I want to find which of 12 crystals of three elements has an elastic constant C13 of 40.4 GPa, within 4.0 GPa. I calculate the elastic constant C13 for one candidate at a time with MACE-MPA-0 in MACE. From earlier calculations I already have the mean nearest-neighbour distance of each candidate:

| candidate | structure | mean nearest-neighbour distance (Å) |
|---|---|---|
| BaTi3O6 | P4/mmm | 2.109 |
| In2CdTe4 | I-4 | 2.848 |
| Co2NiAg | P4/mmm | 2.578 |
| HfAl8Co4 | I4/mmm | 2.523 |
| Ba3Te2Se | P-6m2 | 3.462 |
| ScNbSn4 | I422 | 2.965 |
| CuPbS2 | P4/mmm | 2.710 |
| HfSiC2 | P6_3mc | 1.989 |
| MgNi4S6 | R-3 | 2.320 |
| ScFeO3 | R32 | 2.040 |
| HfTaGe2 | P4/mmm | 2.654 |
| In3Pd8Sb | P-6m2 | 2.718 |

Previous results for crystals of three elements link a larger mean nearest-neighbour distance with a lower elastic constant C13 in most cases, and I choose the next candidate with that in mind. First run: In2CdTe4, with an elastic constant C13 of 20.9 GPa. Too low. I moved to HfTaGe2, whose mean nearest-neighbour distance is smaller (2.654 Å), and got 46.4 GPa. The linear estimate from the last two results is a mean nearest-neighbour distance of about 2.700 Å. The closest remaining candidate is CuPbS2, at 2.710 Å, which gives 39.2 GPa. Good enough: this crystal meets the target, and it took three runs.